The aim here is to find the biaxial strain in the (0001) plane at which Ti (hcp) has a density of 4.59 g/cm³ to within 0.01 g/cm³. We address this with PBE in the unnamed code. Runs are available at -2.4, -1.6, -0.8 and 0 % and at no other settings.

Our first calculation was done at −0.8 %. It yields 4.62 g/cm³.

The value so far is too high. Since stretching a crystal usually lowers its density, the next run moved to 0 %, which gave 4.57 g/cm³.

The target of 4.59 g/cm³ is bracketed by the results for −0.8 % and 0 %, adjacent settings, but both miss the tolerance. The best available choice is 0 %, giving 4.57 g/cm³. Drawing a straight line between the two results, the target would be reached at about −0.32 %.